The question is at which share of Bi replaced by Sb the maximum zone-centre vibration frequency of LaBi (rock salt) reaches 113 cm⁻¹, within 1 cm⁻¹. Calculations with PBE in the unnamed code are used to answer it. The accessible settings are limited to 0, 25, 50, 75 and 100 %, and the answer is therefore confined to these values.

Starting at 25 %, the calculation yielded 117 cm⁻¹. The value exceeds the target, and one run alone does not indicate the direction. A second run at 0 % gave 113 cm⁻¹. The result at 0 %, 113 cm⁻¹, falls within the tolerance. The target of 113 cm⁻¹ was thus met after two runs.